Biaxial strain in the (0001) plane needed for a given band gap in LuYSe2F2 (R-3m)

For LuYSe2F2 (R-3m), the aim is to locate the biaxial strain in the (0001) plane at which the band gap equals 1.53 eV within 0.02 eV. The runs below were done with PBEsol in SIESTA. For this question the available runs cover -1.6, -0.8, 0, +0.8 and +1.6 % only.

A first calculation at -1.6 % returns 1.42 eV.

The opening run sat at the end of the available range and fell short of the target. Only one direction is left to try, so -0.8 % follows, with a result of 1.52 eV.

This meets the target of 1.53 eV within the tolerance, and the search is complete.